This report tracks a search: we vary the biaxial strain in the (100) plane for VPt2 (Immm) until its Fermi velocity reaches 4.31 ×10⁵ m/s within 0.01 ×10⁵ m/s, calculating with PBE in ABINIT 10.8.3. At present the workflow accepts just the settings -1.2, 0, +1.2 and +2.4 %.

We begin with a run at +1.2 %, which gives 4.55 ×10⁵ m/s. This is too high, and one run does not show which way to go, so we make a second run at -1.2 %. It gives 4.30 ×10⁵ m/s. The result matches 4.31 ×10⁵ m/s within the tolerance, and the search stops after two runs. If we interpolate between the runs, exactly 4.31 ×10⁵ m/s falls at about -1.10 %.